This memo reports a search for the biaxial strain in the (001) plane at which In5As4P (I-4) has an in-plane stress of 0.6 GPa, to within 0.1 GPa. All runs use SevenNet-0 in SevenNet. Runs are available only at -2, -1, +1 and +2 %.

A first calculation at +2 % returns 1.1 GPa. So far the value is too high, and more stretching needs more tensile stress. On that basis +1 % is next. Outcome: 0.6 GPa. This lies within tolerance of the target of 0.6 GPa, and the search ends after two runs.